**Determination of the share of Se replaced by Te that gives GaSe (single layer) a specified mean nearest-neighbour distance**

For GaSe (single layer), the share of Se replaced by Te is sought at which the mean nearest-neighbour distance equals 2.43 Å within a tolerance of 0.01 Å. The mean nearest-neighbour distance is calculated with PET-OMAD-S+D3(BJ) using UPET. Calculations are available only at 0, 33.3, 50, 83.3 and 100 %.

Initially, a run is made at 50 %. It returns 2.48 Å.

The value lies above the target, but with only one point the direction in which to proceed is undetermined. A run at 100 % gives 2.53 Å.

The result moved the wrong way. A run at 33.3 %, on the opposite side, gives 2.46 Å.

On a linear estimate from the last two points, the target would be met at about 5 %. A run at 0 %, the nearest setting available, gives 2.43 Å.

This satisfies the tolerance. The search therefore ends, having required four runs in total.